### Search for a target formation energy among crystals that contain cobalt

To find which of 11 crystals that contain cobalt reaches a formation energy of -1.2401 eV/atom to within 0.0500 eV/atom, candidates were calculated in turn using r2SCAN as implemented in VASP.

For each candidate, the mean nearest-neighbour distance had already been calculated. These values are as follows.

```
candidate	structure	mean nearest-neighbour distance (Å)
CoRe2B2	P4/mbm	2.08
Co4CuIrWMo	Pm	2.50
Ti3Co7Mo3	R3m	2.46
Na2CoF6	Fm-3m	2.03
HfCoNiSi2	Cccm	2.35
Co2SiGe3	Pn-3m	2.39
Co5Pd	P-3m1	2.48
CoHO2	Cmcm	1.55
Al6CoAg	P-6m2	2.47
ThCo2	I4/mmm	2.60
Co4NiSi10	Immm	2.29
```

The choice was guided by earlier results for crystals that contain cobalt, in which a larger mean nearest-neighbour distance usually accompanied a higher formation energy.

A calculation for CoRe2B2, the first candidate, yields -0.2157 eV/atom.

Since the value exceeds the target, the next candidate is CoHO2, whose mean nearest-neighbour distance is smaller at 1.55 Å. Its result is -1.2187 eV/atom.

This crystal is therefore the one that was sought, and the search ended there.